### Finding the shear strain between [1-100] and [11-20] that sets the band gap of GaN (wurtzite)

We look for the shear strain between [1-100] and [11-20] that brings the band gap of GaN (wurtzite) to 3.201 eV. A deviation of 0.010 eV is allowed. The method is HSE06, in the unnamed plane-wave code. The choice of setting is limited to 0, +2.25, +4.5 and +6.75 %.

We begin at +6.75 % and get 2.973 eV. The first run sat at an end of the range. Its value was too low. So only the settings on one side are left. We try +4.5 % next and get 3.061 eV. The last two runs give a straight line. It reaches the target at about +0.9 %. We run at 0 %, the nearest setting, and get 3.205 eV. This meets the target 3.201 eV. No further runs are needed.